Search over biaxial strain in the (0001) plane for a target mean nearest-neighbour distance in SiC (P6_3mc)

This entry tracks a search over biaxial strain in the (0001) plane for SiC (P6_3mc). The target is a mean nearest-neighbour distance of 1.866 Å within 0.002 Å, and each run uses PET-OMat-S in UPET. Available settings for the runs: -2, -1, 0, +1 and +2 %, and no others.

The search starts at −1 %, which gives 1.880 Å.

Result too high at this point. It is known that stretching a crystal usually moves its atoms apart. Following that, −2 % was tried and gave 1.866 Å.

This meets the tolerance. Search finished.